MgO (Pm-3n): the share of Mg replaced by Zn that gives a wanted band gap

Using CP2K and LDA, we sought the share of Mg replaced by Zn at which the band gap of MgO (Pm-3n) comes to 0.979 eV, with a tolerance of 0.030 eV. Prior to these runs, each structure was relaxed with PBE. The possible settings are 0, 16.7, 66.7, 83.3 and 100 %, and no others.

First result: 0.923 eV, at 100 %.

With the first run at an extreme setting and its value too low, the search can only continue to one side. 66.7 % gives 1.359 eV.

With the target between the values at 66.7 % and 100 %, a run at 83.3 % follows, giving 1.071 eV.

No available setting reaches 0.979 eV within tolerance. It lies between the results for the neighbours 83.3 % and 100 %, of which 100 % is closer, with 0.923 eV. A straight line between them gives about 94 %.